Finding the biaxial strain in the (0001) plane that gives GaInO3 (R-3) a chosen minimum direct gap

The question here is at which biaxial strain in the (0001) plane the minimum direct gap of GaInO3 (R-3) reaches 3.29 eV, within 0.02 eV. I answered it with HSE06@PBE calculations in GPAW. The crystal structures had been relaxed with PBE before these calculations. We were limited to runs at -2, -1, 0, +1 and +2 %.

At +1 %, the first run gives 3.07 eV. This is too low. One result is not enough to tell which way to change the setting. I therefore tried 0 %, which gives 3.17 eV. Following a straight line through the last two points, the target lies near -1.2 %. The next run is therefore at -1 %. It gives 3.24 eV. A linear estimate from the last two runs puts the target near -1.7 %. The closest setting I can use is -2 %. The result there is 3.29 eV. The target of 3.29 eV is met within the tolerance. The search took four runs.